This work finds, by PET-OMAD-S calculations with UPET, the biaxial strain in the (001) plane for which the volume per atom of Cd3TeSeS (Imm2) equals 28.672 Å³ to within 0.020 Å³. The accessible settings are limited to -1, 0, +1 and +2 %.

The first run, at 0 %, gives 28.838 Å³. Because stretching a crystal usually gives it more volume, a result that is too high points to −1 % as the next setting. This run gives 28.674 Å³. This value is within the tolerance, and the search stops here after two runs.